I am looking for the biaxial strain in the (001) plane at which the mean nearest-neighbour distance of LiLaSb2 (P4/nmm) comes to 2.9873 Å (within 0.0020 Å), using PET-MAD-S 1.6 in UPET. Runs are possible only at -2.25, -1.5, -0.75 and 0 %, so the answer has to come from these settings.

At 0 % I get 3.0113 Å. The value so far was too high. Since stretching a crystal usually moves its atoms apart, I moved to −1.5 %, on the side this points to, and obtained 2.9860 Å. This result lies within the tolerance, and I ended the search at this point.